Which of these 9 crystals that contain nitrogen has an electronic permittivity of 8.5, within 0.2? We find out by running PBEsol in VASP 6.6.1 on one candidate at a time.

Earlier calculations tell us the band gap of all the candidates. Let us write them down.

\begin{tabular}{lrr}
\hline
candidate & structure & band gap (eV) \\
\hline
YScAlInN4 & P2/m & 1.40 \\
InB3N4 & P-43m & 3.36 \\
Al3InN4 & Pmmm & 2.55 \\
NaLiSi4N6 & Cm & 4.50 \\
TiSiN2O & Cm & 2.06 \\
LiMgN & half-Heusler & 2.36 \\
MgSiN2 & Pna2\_1 & 4.06 \\
BaSr3Br2N2 & Pm & 1.52 \\
Y2ScGaN4 & R3m & 0.49 \\
\hline
\end{tabular}

For crystals that contain nitrogen, earlier results tell us something useful: when the band gap is larger, the electronic permittivity is mostly lower. So we let the band gap steer the search.

1. First up is NaLiSi4N6. It comes out at 4.3.
2. Since we're below the target, we try TiSiN2O, with its smaller band gap of 2.06 eV. It gives 5.4.
3. The result is below the target, so we go for a smaller band gap. With Y2ScGaN4, at 0.49 eV, we get 10.7.
4. If we draw a straight line through the last two points, the target sits near a band gap of 1.14 eV. The closest remaining candidate is YScAlInN4, at 1.40 eV, and it gives 8.5.

This crystal fits 8.5, and the search ends here after four runs.